## Determination of the biaxial strain in the (001) plane at which AlGaB2N4 (Cm) attains a given strain normal to the plane

At what biaxial strain in the (001) plane does the strain normal to the plane of AlGaB2N4 (Cm) come to 1.31 %? A result within 0.10 % is accepted, and each run is made with PET-OMAD-S+D3(BJ) in UPET. Only a limited set of settings is available for the calculations, namely -2.4, -1.2, +1.2 and +2.4 %.

The search is begun at -1.2 %, where 0.64 % is found. The next setting is fixed by the observation that a crystal that is stretched in a plane usually gets thinner across it. As the present value is too low, the run is made at -2.4 %. It gives 1.27 %. This is within the tolerance, and the search is ended.